# Which of the crystals that contain tin reaches the wanted band gap

The aim is to find, among 11 crystals that contain tin, a crystal whose band gap is 2.591 eV to within 0.200 eV. The band gap was computed with r2SCAN in VASP 6.6.1, one candidate at a time. All structures were taken from an earlier relaxation with PBEsol. For all candidates, the mean atomic mass is already known. The values are given in the following table.

| candidate | mean atomic mass (u) |
|---|---|
| CoSn (CsCl type) | 88.8 |
| Ag2AuSn (Heusler) | 132.9 |
| IrSn2 (fluorite) | 143.2 |
| Yb2TiSnO6 (P4/mmm) | 60.9 |
| PtSnO2 (R-3m) | 86.4 |
| Si3SnO8 (Immm) | 27.6 |
| CsTlSnF6 (P3m1) | 63.3 |
| Na4SnS4 (P-42_1c) | 37.7 |
| Cs4SnTeS3 (R3m) | 97.1 |
| Cd4SiSnO8 (F-43m) | 51.7 |
| GeSnO2 (P2_1/m) | 55.8 |

Earlier results for crystals that contain tin show that those with a higher mean atomic mass mostly have a smaller band gap. We use this to guide the choice of candidates.

The search begins with Cs4SnTeS3. Its band gap is 2.313 eV. This is too low, so the next candidate should have a lower mean atomic mass. We chose CoSn, with a mean atomic mass of 88.8 u, which gives 0.000 eV. Here the rule of thumb does not hold: CoSn moves the result away from the target. Other factors besides the mean atomic mass evidently matter, and the search continues. Since the result is too low, we moved to a lower mean atomic mass and calculated Na4SnS4 (37.7 u), obtaining 2.666 eV. This crystal therefore meets the requirement, and no further candidates need to be calculated.